The search covers 12 crystals that contain vanadium. The goal is an elastic constant C44 within 6.00 GPa of 54.14 GPa, computed with PET-OMAD-S in UPET for one candidate after another.

Known formation energies from earlier calculations, one per candidate:

| candidate | structure | formation energy (eV/atom) |
|---|---|---|
| NbVMo2 | F-43m | −0.0843 |
| Nb3VSiC3 | P3m1 | −0.6066 |
| ZrVC2 | P4/mmm | −0.5477 |
| Ta3NbV2N6 | P321 | −1.2379 |
| TaVWC3 | P3m1 | −0.3342 |
| Ta3VW2C6 | P-6 | −0.0449 |
| Ti2VC2N | P-3m1 | −1.1891 |
| V2B | CdI2 type | −0.2132 |
| VGaC2 | P6_3mc | 0.4068 |
| V3Si | Pm-3n | −0.5202 |
| V2WC3 | P-62c | −0.2817 |
| VP | NiAs type | −0.9170 |

Earlier calculations on crystals that contain vanadium show formation energies and elastic constants C44 mostly moving in opposite directions: a higher formation energy tends to come with a lower elastic constant C44. The search relies on this.

The first candidate is VP, with an elastic constant C44 of 228.78 GPa. Since the value exceeds the target, we pick VGaC2, with a higher formation energy of 0.4068 eV/atom. Its result is 53.01 GPa. This is the crystal the search was looking for. It took two runs.